The target was a mean nearest-neighbour distance of 2.332 Å for Al5AgS8 (F-43m), with a tolerance of 0.004 Å, and the setting to find was the pressure. All runs used PET-OMat-S+D3(BJ) in UPET 0.3.1. The calculations could only be run at 0, 3, 6, 9 and 12 GPa.

Starting at 9 GPa, I got 2.279 Å. With the result too low, I used the fact that pressure usually brings the atoms closer together to pick the side of the next step. 6 GPa gave 2.296 Å.

Drawing a straight line through the last two results put the target at roughly −0.4 GPa, so I ran the closest available setting, 0 GPa. It gave 2.335 Å. That matched the target of 2.332 Å within the tolerance, so I stopped.